Candidates for a target change in volume per atom among cadmium-doped crystals

Which of 10 cadmium-doped crystals has a change in volume per atom of 1.026 % within 0.070 %? Candidates are calculated one at a time with PET-OMat-S in UPET 0.3.1. Known distances to the site's neighbours of the candidates, from earlier calculations, are as follows.

```
candidate     crystal structure                      defect  mean distance to neighbours (Å)
Mg2ZnCu3                   R-3m  Cd-doped, cell of 24 atoms                           2.6014
Cu3N                  ReO3 type  Cd-doped, cell of 32 atoms                           2.6713
Mg2TaPt3                 P4/mmm  Cd-doped, cell of 24 atoms                           2.8753
Al3GaO6                      Cm  Cd-doped, cell of 40 atoms                           2.1065
Al3Ga3Sb4As2                 Cm  Cd-doped, cell of 24 atoms                           2.7408
Sc3Al2N5                   R-3m  Cd-doped, cell of 40 atoms                           2.2923
TiAlCu2                 Heusler  Cd-doped, cell of 32 atoms                           2.6941
TiZnO3                      R-3  Cd-doped, cell of 40 atoms                           2.2885
CuAu3                    P4/mmm  Cd-doped, cell of 32 atoms                           2.8599
Sc2InN3                   P-3m1  Cd-doped, cell of 36 atoms                           2.4018
```

Guide for cadmium-doped crystals: a larger distance to the site's neighbours mostly means a smaller change in volume per atom, according to earlier results.

First run: Cd-doped Mg2ZnCu3, giving 2.362 %. The last value is too high. Moving to a larger distance to the site's neighbours, the next candidate is Cd-doped Mg2TaPt3, with 2.8753 Å. It gives 1.081 %. This crystal is the one sought. The search is complete.